**Which biaxial strain in the (111) plane gives K2NaAlF6 (Fm-3m) the right density**

So, for K2NaAlF6 (Fm-3m): which biaxial strain in the (111) plane brings its density to 2.83 g/cm³, to within 0.01 g/cm³? We'll work it out with PBE+D3, using CP2K 2026.2. Keep in mind that the choices are -0.75, 0, +0.75 and +1.5 %. We can't do a run at any other setting.

The first run, at +1.5 %, gives 2.81 g/cm³.

The value so far is too low, and we know that stretching a crystal usually lowers its density. That points us to 0 %, which gives 2.87 g/cm³.

A linear estimate based on the last two runs says about +1.00 %. The nearest setting we have is +0.75 %, giving 2.84 g/cm³.

This is close enough to 2.83 g/cm³, within the tolerance, so the search is done after three runs.